We look for the share of S replaced by Se that brings the film height of Mo2TeS3 (single layer) to 3.91 Å, within 0.01 Å, using LDA calculations in VASP. Only the settings 0, 16.7, 66.7, 83.3 and 100 % are available for calculation.

At 0 %, the calculation returns 3.97 Å. The search starts at an extreme setting, and the value there is too high. That leaves only one direction to go. Setting 66.7 % comes next and yields 3.88 Å. The results at 0 % and 66.7 % enclose the target. At 16.7 %, between the two, the value is 3.91 Å. The value falls inside the tolerance around the target, which ends the search after three runs.